## Matching a target elastic constant C33 within a set of crystals that contain lithium

Suppose we need a crystal with an elastic constant C33 of 210.55 GPa, within 8.00 GPa, and we have 10 crystals that contain lithium to choose from. The elastic constant C33 is calculated with r2SCAN in the unnamed code, one candidate at a time.

The table below lists the volume per atom of all candidates, taken from calculations done earlier.

| candidate | structure | volume per atom (Å³) |
|---|---|---|
| LiAgS | I4/mmm | 22.63 |
| Li5Zr2 | R-3m | 20.07 |
| LiMgC12 | P6/mmm | 8.58 |
| LiBiTe2 | R-3m | 29.93 |
| Li2CdSiTe4 | I-4 | 31.15 |
| LiAg3O2 | R-3m | 16.19 |
| LiTaO3 | R3c | 10.51 |
| Li5HfAs2N | P4/mmm | 14.92 |
| LiCu2 | P6/mmm | 12.33 |
| LiNi8 | I4/mmm | 10.55 |

Earlier results for crystals that contain lithium show that those with a larger volume per atom mostly have a lower elastic constant C33, and we can use this to guide our choice.

A first calculation for LiTaO3 gives 285.28 GPa. This is too high, so we next try a crystal with a larger volume per atom: LiAg3O2, whose volume per atom is 16.19 Å³. It gives 95.31 GPa. Estimate by straight line: volume per atom ≈ 12.74 Å³. Next LiCu2 (12.33 Å³): 205.89 GPa. That is close enough to 210.55 GPa, which makes this crystal the one we wanted. We needed three runs to find it.